# Locating a crystal with a set density among crystals that contain zinc

The density of 11 crystals that contain zinc is calculated one candidate at a time, with PBEsol in VASP, until one reaches 8.8 g/cm³ within 0.2 g/cm³.

The mean atomic mass of each candidate is already known:

<table>
<tr><th>candidate</th><th>structure</th><th>mean atomic mass (u)</th></tr>
<tr><td>NaZnHF2</td><td>Pmmm</td><td>25.47</td></tr>
<tr><td>Zn4SeO3</td><td>P-43m</td><td>48.56</td></tr>
<tr><td>Zn4TeS3</td><td>P-4m2</td><td>60.66</td></tr>
<tr><td>Zr4ZnPt</td><td>C2/m</td><td>104.23</td></tr>
<tr><td>ZnHgS2</td><td>Cm</td><td>82.52</td></tr>
<tr><td>ZnAl2Ga2CdO8</td><td>Imm2</td><td>35.66</td></tr>
<tr><td>Zn2AgBiO4</td><td>Pmc2_1</td><td>63.95</td></tr>
<tr><td>Mg2ZnSnO4</td><td>I4mm</td><td>37.09</td></tr>
<tr><td>Zn4SiSnO8</td><td>I-4</td><td>38.31</td></tr>
<tr><td>K4ZnAs2</td><td>R-3m</td><td>53.09</td></tr>
<tr><td>Zn3InSe3S</td><td>P4/mmm</td><td>72.49</td></tr>
</table>

The choice is guided by earlier results for crystals that contain zinc: a higher mean atomic mass usually comes with a higher density.

For K4ZnAs2, the first candidate, the density is 2.5 g/cm³.

The result lies below the target, so Zr4ZnPt is tried next, as its mean atomic mass is higher (104.23 u). It gives 8.8 g/cm³.

This meets the target within the tolerance, so the search ends here with this crystal.